Among 10 crystals of space group R3c, one is sought whose maximum zone-centre phonon frequency without LO shift equals 223.1 cm⁻¹ to within 20.0 cm⁻¹. Candidates are calculated one by one with SevenNet-l3i5 in SevenNet. Earlier calculations provide the following bulk modulus for the candidates.

| candidate | bulk modulus (GPa) |
|---|---|
| AlInO3 | 167.3 |
| Na3AsSe3 | 16.3 |
| Au3AsSe3 | 26.3 |
| TiAlO3 | 209.4 |
| HfNiO3 | 175.4 |
| NiSnO3 | 161.0 |
| MnSnO3 | 151.9 |
| GdGaO3 | 129.6 |
| AlGaO3 | 211.2 |
| ZrZnO3 | 145.2 |

Previous results for crystals of space group R3c relate the two properties. Those with a higher bulk modulus mostly have a higher maximum zone-centre phonon frequency without LO shift, and this directs the choice.

The first candidate is AlGaO3. Its maximum zone-centre phonon frequency without LO shift comes out as 684.5 cm⁻¹. This is too high, so a crystal with a lower bulk modulus is next: Au3AsSe3, with 26.3 GPa. It gives 236.4 cm⁻¹. The target is reached with Au3AsSe3, at 236.4 cm⁻¹, after two runs.